Finding a crystal with a wanted maximum gap near the Fermi level among germanium-doped crystals

This search goes through 16 germanium-doped crystals to find one with a maximum gap near the Fermi level of 0.763 eV, within 0.100 eV. The maximum gap near the Fermi level is calculated with r2SCAN in VASP, one candidate at a time.

Here is the distance to the site's neighbours of every candidate, taken from earlier calculations:

| candidate | crystal structure | defect | mean distance to neighbours (Å) |
|---|---|---|---|
| ScSb3Te2Se4 | – | Ge-doped, sheet, cell of 20 atoms | 3.000 |
| Al2InN3 | Cmc2_1 | Ge-doped, cell of 24 atoms | 1.907 |
| HfSiO4 | I4_1/amd | Ge-doped, cell of 36 atoms | 2.092 |
| AlGa2InSb3P | Pm | Ge-doped, cell of 32 atoms | 2.678 |
| K3Ag3As2 | R-3m | Ge-doped, cell of 32 atoms | 2.580 |
| TlS | I4/mcm | Ge-doped, cell of 32 atoms | 2.244 |
| Mg3BN3 | P6_3/mmc | Ge-doped, cell of 42 atoms | 1.888 |
| Ga2CdSe4 | I-4 | Ge-doped, cell of 35 atoms | 2.546 |
| YSc2InN4 | Pmmm | Ge-doped, cell of 32 atoms | 2.165 |
| Na2CdSiO4 | C222_1 | Ge-doped, cell of 32 atoms | 1.764 |
| ZnN2O6 | Pa-3 | Ge-doped, cell of 36 atoms | 1.688 |
| Al2O3 | C2/m | Ge-doped, cell of 30 atoms | 2.083 |
| Sr3AlO4F | I4/mcm | Ge-doped, cell of 36 atoms | 1.908 |
| Al4SbP3 | Cm | Ge-doped, cell of 32 atoms | 2.473 |
| B3AsP2 | Pmm2 | Ge-doped, cell of 24 atoms | 2.268 |
| YVO4 | I4_1/amd | Ge-doped, cell of 36 atoms | 1.752 |

Since earlier results for germanium-doped crystals show that a larger distance to the site's neighbours mostly comes with a smaller maximum gap near the Fermi level, the distance to the site's neighbours gives us a hint about where to look.

We begin with Ge-doped HfSiO4. Its calculated maximum gap near the Fermi level is 1.630 eV.

That is too high, so next is a crystal with a larger distance to the site's neighbours: Ge-doped B3AsP2, at 2.268 Å. It gives 0.995 eV.

Because the result is too high, we choose Ge-doped Al4SbP3, whose distance to the site's neighbours of 2.473 Å is larger. Its result is 0.846 eV.

This crystal matches the target, which ends the search after three runs.